Search for a target minimum direct gap among crystals that contain tellurium

Calculations with PBEsol in Quantum ESPRESSO 7.5 are used to identify, among 16 crystals that contain tellurium, a crystal with a minimum direct gap of 1.537 eV, within 0.060 eV. Candidates are taken one at a time. Earlier calculations give the following values of formation energy for the candidates.

<table>
<tr><th>candidate</th><th>structure</th><th>formation energy (eV/atom)</th></tr>
<tr><td>MgZn3Hg2Te6</td><td>Cm</td><td>-0.349</td></tr>
<tr><td>ZnCu2SiTe4</td><td>I-42m</td><td>-0.114</td></tr>
<tr><td>Ca2TeO5</td><td>C2/c</td><td>-2.175</td></tr>
<tr><td>ZnBe2Cd2Te5</td><td>R3m</td><td>-0.294</td></tr>
<tr><td>AlCuTe2</td><td>I-42d</td><td>-0.275</td></tr>
<tr><td>ZrRuTe</td><td>half-Heusler</td><td>-0.706</td></tr>
<tr><td>Mg5TeSe2S2</td><td>R3m</td><td>-1.189</td></tr>
<tr><td>Cd5Te3Se2</td><td>R3m</td><td>-0.427</td></tr>
<tr><td>Mg3TeSe2</td><td>P3m1</td><td>-1.061</td></tr>
<tr><td>MgZnCd3Te5</td><td>Cm</td><td>-0.457</td></tr>
<tr><td>NaBiTeSe</td><td>R3m</td><td>-0.622</td></tr>
<tr><td>OsSnTe</td><td>Pmn2_1</td><td>0.027</td></tr>
<tr><td>MgCd3Te4</td><td>P-43m</td><td>-0.480</td></tr>
<tr><td>ZnCd3TeSe3</td><td>P3m1</td><td>-0.516</td></tr>
<tr><td>LiScTe2</td><td>R3m</td><td>-0.889</td></tr>
<tr><td>Zn5Te4Se</td><td>I-4</td><td>-0.438</td></tr>
</table>

The choice was guided by a trend found in earlier results for crystals that contain tellurium: where the formation energy is higher, the minimum direct gap is mostly smaller.

The search begins with ZnCu2SiTe4, which gives 0.228 eV.

This result is too low, so a crystal with a lower formation energy is taken next: Mg3TeSe2, with -1.061 eV/atom. It gives 1.544 eV.

This crystal is therefore the one sought.